For AlCo (CsCl type), I'm looking for the strain along [110] under uniaxial stress that gives a maximum zone-centre phonon frequency without LO shift of 351 cm⁻¹ ± 1 cm⁻¹, using r2SCAN in the unnamed code. Calculations were possible at 0, +0.75, +1.5 and +2.25 %, and at no other settings.

Starting at 0 % gives 348 cm⁻¹. The value from the first run is too low, and that run used the end setting of the range. So the only settings worth trying are on the opposite side. With +0.75 % the result is 351 cm⁻¹. That is within the tolerance, so the search stops here.